Using PBE0 in VASP, we calculate the band gap of one candidate after another from 14 crystals of space group Imm2 until one comes within 0.100 eV of 1.607 eV. Before these calculations, the structures were relaxed with PBE.

The mean atomic mass of each candidate is known already. The values are these:

| candidate | mean atomic mass (u) |
|---|---|
| Sc2GeTe2Se2 | 82.2 |
| LiTiFeO4 | 24.9 |
| ZrHfTi2O8 | 41.1 |
| BaTiSnPbO6 | 60.7 |
| Al3In2Sb4As | 87.3 |
| ZrHfTi2Pb4O12 | 69.3 |
| RbK3Te4Se | 88.0 |
| AlIn4Sb5 | 109.5 |
| KNaLa2Ti4O12 | 36.2 |
| AlGa4Sb5 | 91.5 |
| AlGa2Sb3 | 88.6 |
| Zr2HfNi3Sn3 | 99.2 |
| HfTi3O8 | 37.5 |
| YScInN3 | 48.5 |

Earlier results for crystals of space group Imm2 show that those with a higher mean atomic mass mostly have a smaller band gap. This guides the choice of the next candidate.

1. Starting with ZrHfTi2Pb4O12, we obtain a band gap of 4.058 eV.
2. The result is above the target. We therefore move to a higher mean atomic mass and take AlIn4Sb5 (109.5 u), which gives 0.915 eV.
3. Assuming a straight line through the last two results gives an estimated mean atomic mass of 100.6 u. Of the candidates still open, Zr2HfNi3Sn3, with 99.2 u, is closest. It gives 1.261 eV.
4. The last two results, taken on a straight line, point to a mean atomic mass of about 88.9 u. We therefore take AlGa2Sb3, whose mean atomic mass of 88.6 u is nearest, and obtain 1.605 eV.

This crystal is therefore the one we were looking for, and no further candidates need checking.